## Search among crystals of space group Pmm2 for a target mean nearest-neighbour distance

For 12 crystals of space group Pmm2, the question is which one has a mean nearest-neighbour distance of 2.1601 Å within 0.0300 Å. Runs use PET-MAD-S 1.6 with UPET, one crystal at a time. Known values of mean atomic mass for all candidates:

```
candidate   mean atomic mass (u)
TiNbN2                     42.20
AlBSbP                     47.63
CuAg11Sn4                 107.81
TiWC2                      63.93
SiGe2Sn                    73.01
Mg2Hg2Te3S                108.08
Si5Ge8Pb3                  83.94
NbAl4Ag2Mo                 64.07
TaWN2                      98.20
ZrHf2TiN4                  69.01
LuHfNbAl                  118.34
TaNbCo5Ru                  83.70
```

In earlier results for crystals of space group Pmm2, those whose mean atomic mass is higher mostly have a larger mean nearest-neighbour distance. The selection follows this rule, restricted to crystals of space group Pmm2.

First candidate: SiGe2Sn, giving 2.4945 Å. Too high: the search moves to a lower mean atomic mass, choosing AlBSbP (47.63 u). The result is 2.1971 Å. Linear estimate: a mean atomic mass of about 44.47 u. The nearest remaining candidate, TiNbN2 (42.20 u), gives 2.1810 Å. With this result the crystal meets the target of 2.1601 Å, after three runs in all.